Calculations with SevenNet-l3i5 in SevenNet are used, one candidate at a time, to find which of 11 crystals of space group P4/mmm that contain ruthenium has a volume per atom of 15.21 Å³ to within 0.20 Å³. The following table gives the known mean atomic mass of every candidate.

| candidate | mean atomic mass (u) |
|---|---|
| Ta2AlRu3 | 115 |
| Sr2CaRu3O9 | 44 |
| Sr2ZrRuO6 | 46 |
| Cr6RhRuN2 | 54 |
| TiAlRu2 | 69 |
| Sr2HfRuO6 | 55 |
| Sr2TiRuO6 | 42 |
| Sc2TaNbRu4 | 96 |
| TiRuCN | 44 |
| CuRu2 | 89 |
| NiRu | 80 |

Earlier results for crystals of space group P4/mmm that contain ruthenium show that those with a higher mean atomic mass mostly have a larger volume per atom. This guides the choice among the candidates.

1. First, TiAlRu2 is calculated, giving a volume per atom of 14.17 Å³.
2. With the value too low, NiRu follows, having a higher mean atomic mass of 80 u. It gives 12.34 Å³.
3. With NiRu, the result departs from the target rather than approaching it, so mean atomic mass does not account for everything. The search proceeds. With the value too low, Ta2AlRu3 follows, having a higher mean atomic mass of 115 u. It gives 15.25 Å³.

With this result inside the tolerance, the search among crystals ends after three runs.